Finding the pressure at which HfV (WC type) reaches a target net spin moment per atom

To find the pressure that brings the net spin moment per atom of HfV (WC type) to 0.46 μB (tolerance 0.02 μB), we ran a series of PBEsol calculations in GPAW. Only the settings 0, 5, 10 and 20 GPa are accessible in the present set of runs.

Starting from 0 GPa, we obtain 0.55 μB. 5 GPa was tried next, because the first run, made at the end of the range of settings, gave a value that was too high and left candidates on one side only. It gave 0.51 μB. Linear estimation from the last two results places the target near 11.2 GPa, so we ran 10 GPa, which yields 0.46 μB. Since this result is within the tolerance, no further runs were needed. In total, the search took three runs.